## A search of crystals that contain tellurium by maximum zone-centre phonon frequency without LO shift

I used PBE in Quantum ESPRESSO 7.5 to find which of 14 crystals that contain tellurium reaches a maximum zone-centre phonon frequency without LO shift of 210 cm⁻¹. The tolerance was 20 cm⁻¹, and each run covered one candidate. Here is the volume per atom of each candidate, taken from earlier calculations.

| candidate | structure | volume per atom (Å³) |
|---|---|---|
| BeTe | zinc blende | 22.72 |
| TeS3 | Im-3m | 21.07 |
| Mg2Zn2Te3Se | Pmm2 | 30.17 |
| ZnCdTe2 | P-4m2 | 32.78 |
| MgZn2TeS2 | Imm2 | 24.16 |
| Zn2TeS | P3m1 | 24.80 |
| WTeO6 | R-3 | 12.74 |
| TeO2 | P4_32_12 | 15.76 |
| Rb2TeBr6 | Fm-3m | 37.97 |
| Cs2Te | antifluorite | 60.69 |
| Zn2CdTeS2 | Imm2 | 24.93 |
| MgZn2CdTe4 | P3m1 | 32.39 |
| TiTl2CdTe4 | I-42m | 33.55 |
| HgTe | P3_221 | 33.48 |

The choice was guided by earlier results for crystals that contain tellurium. In those, a larger volume per atom mostly came with a lower maximum zone-centre phonon frequency without LO shift. The first candidate is BeTe. Its maximum zone-centre phonon frequency without LO shift comes out as 457 cm⁻¹. Too high, so I picked TiTl2CdTe4, whose volume per atom is larger at 33.55 Å³. Its result is 265 cm⁻¹. The last two results, on a straight line, reach the target at a volume per atom near 36.65 Å³. Among the candidates left, Rb2TeBr6 is nearest with 37.97 Å³. It comes out at 190 cm⁻¹. This is the one. The search among the crystals stops here.